Using LAMMPS with rigid-ion Morse, we vary the biaxial strain in the (100) plane for SrSnO3 (I4/mcm) until its in-plane stress comes to -4.7 GPa, within 0.9 GPa. The available runs cover -3, -1.5, +1.5 and +3 % and no other settings.

The first run, at -3 %, gives -10.4 GPa.
The value so far is too low. Since more stretching needs more tensile stress, the next run moves to +1.5 %. It gives 4.3 GPa.
From the last two runs, a linear estimate gives -1.3 %. At -1.5 %, the closest available setting, the result is -4.9 GPa.
The result is close enough to -4.7 GPa, and no further runs are needed.